# Matching the density of states near the Fermi level of Zr4CuAg (C2/m) to a target value through the thickness of a film with (100) faces

The aim is a density of states near the Fermi level of 0.86 states/eV per atom for Zr4CuAg (C2/m), within 0.04 states/eV per atom. The thickness of a film with (100) faces required is searched for with r2SCAN in VASP 6.6.1. Structures relaxed previously with PBEsol were used for these calculations. No settings other than 5.7, 11.4, 17.1 and 22.7 Å were considered in the runs.

The first calculation, at 17.1 Å, results in 0.98 states/eV per atom. With the value too high and only one run available, the direction is unknown. A second run is therefore made at 22.7 Å, giving 0.88 states/eV per atom. The target of 0.86 states/eV per atom is met within the tolerance, and the search is stopped.